### A target volume per atom among crystals that contain tin

Which of 11 crystals that contain tin reaches a volume per atom of 10.899 Å³, within 0.600 Å³? PBEsol calculations in the unnamed code test one candidate at a time. The table gives the known mean atomic mass for every candidate.

| candidate | structure | mean atomic mass (u) |
|---|---|---|
| TiSnO4 | I4_1md | 38.4 |
| Ge5SnN8 | I-4 | 42.4 |
| Sn3SeS2 | Immm | 83.2 |
| Sn4Pb | I-4m2 | 136.4 |
| LaSn3 | Cu3Au type | 123.8 |
| ZnSnO3 | R-3 | 46.4 |
| Si2Ge4SnPb | I-4 | 84.1 |
| SiGe3Sn2 | P3m1 | 80.6 |
| Ag2Sn | R-3m | 111.5 |
| SiSnC2 | P3m1 | 42.7 |
| Co2Cu2AgAuSn2 | Pmmm | 98.4 |

The choice is guided by earlier results for crystals that contain tin: a higher mean atomic mass has mostly come with a larger volume per atom.

Starting with Sn4Pb, the calculated volume per atom is 36.254 Å³.

The result is too high. Next comes TiSnO4, whose mean atomic mass is lower (38.4 u). It gives 11.278 Å³.

This crystal is the one the search was looking for.